What strain along [001] under uniaxial stress brings the volume per atom of Ti3TaSi4 (Pmmm) to 14.652 Å³, within 0.005 Å³? This was settled by calculations with PET-MAD-S 1.6, using UPET. Runs can only be carried out at the following settings: -3, -2, -1 and 0 %.

At 0 %, the first run gave 14.755 Å³.
Because the result so far was too high and stretching a crystal usually gives it more volume, -2 % was chosen next. It gave 14.689 Å³.
The last two runs, joined by a straight line, reach the target at about -3.1 %. The run at -3 %, the nearest available setting, gave 14.652 Å³.
This agrees with the target of 14.652 Å³ within the tolerance. In total, three runs were made.